Screening cadmium-doped crystals for a target change in volume per atom

Using the unnamed code with r2SCAN, we screen 9 cadmium-doped crystals one by one for a change in volume per atom of 1.76 % within 0.07 %. From earlier calculations, the candidates have the following distances to the site's neighbours:

| candidate | crystal structure | defect | mean distance to neighbours (Å) |
|---|---|---|---|
| Al2GaB2N5 | R3m | Cd-doped, cell of 40 atoms | 2.071 |
| Al2GaP3 | P3m1 | Cd-doped, cell of 24 atoms | 2.519 |
| ZnTe | P6_422 | Cd-doped, cell of 24 atoms | 2.832 |
| LuAl7Au3 | R-3c | Cd-doped, cell of 44 atoms | 2.682 |
| In | bcc | Cd-doped, cell of 32 atoms | 3.204 |
| NaIn2TlC2 | P-6m2 | Cd-doped, cell of 24 atoms | 3.635 |
| GaCuSe2 | I-42d | Cd-doped, cell of 40 atoms | 2.634 |
| Nb2GaC | P6_3/mmc | Cd-doped, cell of 32 atoms | 3.024 |
| Mg2ZnSe2S | Cmc2_1 | Cd-doped, cell of 48 atoms | 2.579 |

Earlier results show that cadmium-doped crystals with a larger distance to the site's neighbours mostly have a smaller change in volume per atom. The selection follows this trend.

The first candidate, Cd-doped Nb2GaC, gives 1.20 %.

To raise the result, the next candidate has a smaller distance to the site's neighbours: Cd-doped ZnTe at 2.832 Å, yielding 1.72 %.

This crystal meets the target of 1.76 %, ending the search after two runs.